The target is an ionisation energy of 7.578 eV, with a tolerance of 0.100 eV. We compute candidates from 11 films that contain oxygen one after the other, using PBE in CP2K. A relaxation with PBEsol precedes these calculations and fixes the structures. The following table gives the band gap of the candidates, as obtained in earlier calculations.

| candidate | crystal structure | film | band gap (eV) |
|---|---|---|---|
| MgZnCdO3(010) | Cm | 6.6 Å | 1.5 |
| ZrTiO4(100) | I-4m2 | 3.9 Å | 3.6 |
| YIn2Cu3O6(010) | C2/m | 5.1 Å | 0.9 |
| ScNbO4(100) | Pmn2_1 | 8.5 Å | 2.6 |
| YTaO4(010) | P2/c | 10.8 Å | 4.2 |
| ZrSiO4(001) | – | 13 Å, O at the surface | 4.1 |
| BaSrTiO4(100) | I4mm | 9.8 Å | 1.7 |
| Sc2Si2O7(110) | C2/m | 5.1 Å | 3.7 |
| MgGaInO4(11-20) | R3m | 5.0 Å | 1.6 |
| CaAlInO4(11-20) | R3m | 5.1 Å | 1.7 |
| LiTaO3(11-20) | R3c | 10.3 Å | 3.5 |

For films that contain oxygen, earlier results link a larger band gap with a higher ionisation energy in most cases. The next choice relies on this.

We start with ZrTiO4(100). The calculation gives 7.200 eV.

This is too low, so we take a crystal with a larger band gap next: ZrSiO4(001), whose band gap is 4.1 eV. It gives 7.546 eV.

That is within the tolerance, so the search has found its crystal.